We want the volume per atom of Bi2Se3 (R-3m) to equal 27.74 Å³, within 0.10 Å³. The setting we vary is the share of Se replaced by S. Each run is a PBE+D3(BJ) calculation in the unnamed code. Keep in mind that only a few settings are available. They are 0, 16.7, 50, 83.3 and 100 %.

Let us start with 0 %. The result is 28.23 Å³. The first run sat at one end of the range of settings, and its result came out too high. That leaves settings on one side only. The next run, at 16.7 %, gives 27.81 Å³. We have hit the target within the tolerance. The search is over.